Using SevenNet 0.13.0 with SevenNet-l3i5, 12 silicon vacancies in crystals that contain tin are screened one at a time for a defect formation energy of 2.8 eV, within 0.3 eV.

Known values of the outward shift of the neighbours, from earlier calculations, are as follows.

| candidate | crystal structure | defect | mean outward shift of neighbours (Å) |
|---|---|---|---|
| Si4SnC5 | Cm | Si vacancy (site 1 of 4), cell of 29 atoms | 0.23 |
| Si4GeSn | Imm2 | Si vacancy (next to 2 Si and 2 Sn), cell of 29 atoms | −0.46 |
| Si11Sn | R3 | Si vacancy (site 7 of 7), cell of 23 atoms | −0.22 |
| Si4Ge3Sn4C5 | Pm | Si vacancy (site 2 of 4), cell of 31 atoms | 0.06 |
| Si7Sn5 | P3m1 | Si vacancy (site 2 of 7), cell of 35 atoms | −0.34 |
| Si13Sn | R3 | Si vacancy (site 1 of 5), cell of 41 atoms | −0.31 |
| SnGeSiC | Pm | Si vacancy (next to 4 Ge), cell of 23 atoms | −0.50 |
| Si6Ge9Sn | P3m1 | Si vacancy (site 5 of 6), cell of 47 atoms | −0.25 |
| Si4Ge3Sn | R3m | Si vacancy (site 3 of 4), cell of 31 atoms | −0.35 |
| Si4Sn | Cm | Si vacancy (site 7 of 8), cell of 29 atoms | −0.48 |
| Si3GeSn2N8 | Pm | Si vacancy (site 2 of 3), cell of 27 atoms | 0.14 |
| Li4Mg2SiSn | Cmm2 | Si vacancy, cell of 31 atoms | 0.06 |

For silicon vacancies in crystals that contain tin, earlier results link a larger outward shift of the neighbours to a higher defect formation energy in most cases. The choice of candidates follows that trend. Run 1: the Si vacancy in Si4SnC5, with 7.0 eV. Too high. Moving to a smaller outward shift of the neighbours, the next candidate is the Si vacancy in Si6Ge9Sn (−0.25 Å), which gives 2.3 eV. A straight line through the last two results puts the target at an outward shift of the neighbours of about −0.20 Å. Of the remaining candidates, the Si vacancy in Si11Sn comes nearest (−0.22 Å), and it gives 2.9 eV. This is the crystal the search was looking for, so it ends here.